At which share of Zn replaced by Mg does the elastic constant C11 of Zn5CdSe6 (P3m1) come to 75.73 GPa, within 0.70 GPa? This is determined here by calculations with LDA, carried out in the unnamed code. Runs can be performed at 0, 20, 60, 80 and 100 %, and at no settings in between.

A first calculation at 80 % returns 77.40 GPa. As the result is too high and the direction of change is not yet known, we try 60 % next and obtain 82.19 GPa.

Turning back past the earlier setting, the next run at 100 % yields 73.96 GPa, as the previous step moved away from the target. Both neighbouring settings, 80 % and 100 %, miss the tolerance, although the target of 75.73 GPa lies between their results. The search therefore reports 80 % as the closest, with 77.40 GPa. Interpolating linearly between the two results gives an estimate of about 90 %.